## Finding a target elastic constant C12 among crystals of space group P3m1

This section looks for an elastic constant C12 of 60.47 GPa, within 4.00 GPa, among 10 crystals of space group P3m1. We compute the elastic constant C12 of each candidate separately, with PET-OMAD-S in UPET.

Earlier calculations provide the volume per atom for each candidate, as listed in the table.

```json
[
  {"candidate": "BSbN2", "volume per atom (Å³)": 10.6},
  {"candidate": "Al2CuGeC", "volume per atom (Å³)": 14.5},
  {"candidate": "Zn2CdTeSe2", "volume per atom (Å³)": 26.1},
  {"candidate": "ZnBeS2", "volume per atom (Å³)": 16.7},
  {"candidate": "Zn2Cd4TeS5", "volume per atom (Å³)": 24.3},
  {"candidate": "InAg4Au2Sn", "volume per atom (Å³)": 18.5},
  {"candidate": "Si7Ge4PbC4", "volume per atom (Å³)": 15.4},
  {"candidate": "NbVSi", "volume per atom (Å³)": 15.6},
  {"candidate": "Mg2Zn3CdSe5S", "volume per atom (Å³)": 24.0},
  {"candidate": "AlB2SbP2", "volume per atom (Å³)": 16.5}
]
```

Earlier work on crystals of space group P3m1 shows a trend. A larger volume per atom mostly comes with a lower elastic constant C12. The next candidate is chosen with this in mind.

The search begins with NbVSi, which gives an elastic constant C12 of 104.92 GPa. The result is too high. We turn to a larger volume per atom and choose Mg2Zn3CdSe5S (24.0 Å³). It yields 42.45 GPa. The value falls short of the target. A smaller volume per atom is called for. ZnBeS2 has 16.7 Å³ and gives 57.72 GPa. This is the crystal that was looked for. The search took three runs.